The aim here is to find the biaxial strain in the (0001) plane at which the minimum direct gap of Ga3InSe3S (P3m1) reaches 0.360 eV, to within 0.040 eV. This was done with calculations using PBE+D3(BJ) in the unnamed code. In practice, runs were possible at the following settings and no others: -2, -1, 0, +1 and +2 %.

A first run was made at 0 %, and the result is 0.728 eV. As the value is too high and the right direction is not yet known, the next run was at +1 %. It gives 0.535 eV. A straight line through the last two runs reaches the target at about +1.9 %. The nearest available setting is +2 %, which gives 0.363 eV. Since this is within the tolerance, the search stopped at this point, having taken three runs.